# Searching among crystals of three elements for a crystal with a chosen maximum zone-centre phonon frequency without LO shift

Calculations at the PBE level in GPAW are used here to find, one by one, which of 12 crystals of three elements has a maximum zone-centre phonon frequency without LO shift of 360 cm⁻¹, within 10 cm⁻¹.

From earlier calculations, bulk modulus is already known for each candidate:

| candidate | structure | bulk modulus (GPa) |
|---|---|---|
| CaY2Se4 | spinel | 48.21 |
| Ca3Te2Se | P-6m2 | 39.43 |
| AlGa5As6 | C222 | 63.45 |
| TaWC2 | P4/mmm | 343.82 |
| WMo2Si6 | C222 | 210.96 |
| Ge2PbTe3 | P-3m1 | 44.67 |
| AlInAs2 | P-4m2 | 58.17 |
| MoSiGe | Cmcm | 182.76 |
| RbKAu2 | Heusler | 13.17 |
| SrMgS2 | R-3m | 58.99 |
| Al5AuS8 | F-43m | 87.17 |
| CdPbSe2 | R-3m | 53.65 |

Guiding the choice is a rule from earlier results for crystals of three elements: a higher bulk modulus mostly comes with a higher maximum zone-centre phonon frequency without LO shift.

1. The search begins with WMo2Si6, which gives 411 cm⁻¹.
2. Too high. Next is MoSiGe, whose bulk modulus of 182.76 GPa is lower, with a result of 359 cm⁻¹.

Being within the tolerance, this crystal concludes the search.